Candidates: 12 films with (010) faces. Wanted: an ionisation energy of 5.2 eV, tolerance 0.1 eV. The ionisation energy is computed candidate by candidate with LDA in VASP. The input structures had been relaxed with PBE first.

For each candidate, the band gap is already known from earlier calculations. The values are:

| candidate | crystal structure | film | band gap (eV) |
|---|---|---|---|
| BiSeI(010) | Pnma | 8.4 Å | 1.82 |
| AlH3(010) | Pnnm | 11.1 Å | 2.56 |
| InAlN2(010) | Pmc2_1 | 17.4 Å | 0.88 |
| MgSiN2(010) | Pna2_1 | 16.2 Å | 2.98 |
| HfTiO4(010) | P2_1/c | 9.5 Å | 2.83 |
| ScInS3(010) | Cm | 7.6 Å | 1.37 |
| Cu2GeS3(010) | Cc | 17.0 Å | 0.29 |
| KYC4(010) | C2/m | 5.8 Å | 2.21 |
| Ga3Sb2As(010) | Imm2 | 12.9 Å | 0.23 |
| Si3Ge5C2(010) | Cm | 7.3 Å | 0.31 |
| ZrHf3O8(010) | Cmmm | 10.4 Å | 2.61 |
| ZrHfO4(010) | P2_1/m | 7.2 Å | 3.48 |

The search relies on earlier results for films with (010) faces. In these, the ionisation energy is mostly higher where the band gap is larger.

The search starts with ZrHfO4(010), which gives 6.3 eV. That is too high. Next comes a crystal with a smaller band gap: KYC4(010), at 2.21 eV. It gives 5.7 eV. Drawing a straight line through the last two results gives a band gap of about 1.15 eV. ScInS3(010), at 1.37 eV, is the nearest candidate left. Its result is 6.6 eV. The result for ScInS3(010) moved away from the target, against the rule of thumb. The band gap is not all that counts. The search goes on. To bring the value down, we go to a smaller band gap. The candidate Cu2GeS3(010), at 0.29 eV, gives 5.3 eV. The target was 5.2 eV. This crystal meets it. No further candidates are needed.